Using PBEsol in the unnamed code, we calculate the maximum zone-centre phonon frequency without LO shift of one candidate at a time, looking among 12 crystals of the CdI2 type for one that gives 176.49 cm⁻¹ within 20.00 cm⁻¹. Before we start, it helps to look at the mean nearest-neighbour distance of each candidate, which is known from earlier calculations.

```
candidate  mean nearest-neighbour distance (Å)
Ag2F                                      2.45
NbRe2                                     2.71
TiMo2                                     2.68
In2Au                                     2.82
LiAg2                                     2.76
Ta2C                                      2.18
LiAu2                                     2.68
AgW2                                      2.62
V2C                                       2.00
TiTe2                                     2.74
Ag2Au                                     2.86
LiCu2                                     2.52
```

Earlier results tell us something helpful about crystals of the CdI2 type: those with a larger mean nearest-neighbour distance mostly have a lower maximum zone-centre phonon frequency without LO shift. We let this guide the search.

The first candidate is Ag2F, and its maximum zone-centre phonon frequency without LO shift comes out as 256.65 cm⁻¹. Too high. The next candidate should have a larger mean nearest-neighbour distance, so we take LiCu2, at 2.52 Å, and get 403.62 cm⁻¹. This is a reminder that a rule of thumb can fail: LiCu2 took us further from the target. The mean nearest-neighbour distance is not the only factor, so we keep searching. To bring the value down toward the target, we try Ag2Au, with a larger mean nearest-neighbour distance of 2.86 Å. The result is 165.34 cm⁻¹. This lies within the tolerance, so the search ends with this crystal.